The task: among 13 crystals that contain oxygen, find one with an elastic constant C11 of 613 GPa, within 20 GPa. Each candidate takes an LDA calculation in VASP 6.6.1, run one after another.

The table below lists the volume per atom of every candidate, taken from earlier calculations.

| candidate | structure | volume per atom (Å³) |
|---|---|---|
| BaSn2PbO6 | P4/mmm | 13.490 |
| MgTiO3 | R-3 | 9.906 |
| RuO2 | Pa-3 | 9.130 |
| Ba3SnO | Pm-3m | 30.305 |
| Zn4TeO7 | F-43m | 12.771 |
| TiO2 | P6_222 | 19.342 |
| Ba2Pt3O8 | R-3m | 15.187 |
| TiO2 | rutile | 10.105 |
| Zn4SeO7 | F-43m | 12.044 |
| TaNbB2O8 | I-4m2 | 8.670 |
| SrCaTi2O6 | Fm-3m | 11.293 |
| YAlO3 | R-3 | 10.931 |
| Ba2ZrPbO6 | P4/mmm | 14.815 |

Earlier results show a rule for crystals that contain oxygen: if the volume per atom is larger, the elastic constant C11 is mostly lower. The choice follows this rule. First comes YAlO3: 319 GPa. Too low. We pick a crystal with a smaller volume per atom, RuO2 (9.130 Å³), and get 538 GPa. The result is below the target, so we move to a smaller volume per atom. The crystal TaNbB2O8, at 8.670 Å³, gives 607 GPa. This crystal meets the target within the tolerance, and the search ends after three runs.